Take 14 gallium-doped crystals that contain nitrogen. We look for a substitution energy of 4.56 eV, with a tolerance of 0.20 eV. We calculate one crystal after another with PBEsol in the unnamed code. We start from what earlier calculations give us. That is the distance to the site's neighbours of every candidate, listed below.

| candidate | crystal structure | defect | mean distance to neighbours (Å) |
|---|---|---|---|
| Si3N4 | P31c | Ga-doped, cell of 28 atoms | 1.88 |
| ZnCN2 | I-42d | Ga-doped, cell of 48 atoms | 2.08 |
| SiGeN2O | P2_1 | Ga-doped, cell of 30 atoms | 1.87 |
| CN | Pnnm | Ga-doped, cell of 64 atoms | 1.78 |
| WN | wurtzite | Ga-doped, cell of 36 atoms | 2.06 |
| AlN | wurtzite | Ga-doped, +2.4% biaxial strain in the (0001) plane, cell of 72 atoms | 1.96 |
| Y3InN4 | I4/mmm | Ga-doped, cell of 32 atoms | 2.41 |
| AgBC4N4 | P-43m | Ga-doped, cell of 40 atoms | 1.94 |
| NbN | NiAs type | Ga-doped, cell of 48 atoms | 2.26 |
| Sn3N4 | P31c | Ga-doped, cell of 28 atoms | 1.93 |
| YScIn2N4 | R-3m | Ga-doped, cell of 32 atoms | 2.23 |
| Al6C3N2 | R-3m | Ga-doped, cell of 44 atoms | 1.93 |
| Ti2AlN | P6_3/mmc | Ga-doped, cell of 32 atoms | 2.88 |
| Ti2InN | P6_3/mmc | Ga-doped, cell of 32 atoms | 2.97 |

We can lean on earlier results for gallium-doped crystals that contain nitrogen. In those, the substitution energy is mostly lower where the distance to the site's neighbours is larger. So we pick candidates with that in mind.

The first candidate is Ga-doped AlN. Its substitution energy comes out at 1.76 eV. We fell short. So we pick Ga-doped SiGeN2O, which has a smaller distance to the site's neighbours of 1.87 Å. The result is 4.27 eV. Too low. We move to Ga-doped CN, whose distance to the site's neighbours is smaller at 1.78 Å. That gives 4.43 eV. This meets 4.56 eV within the tolerance. So the search has found its crystal.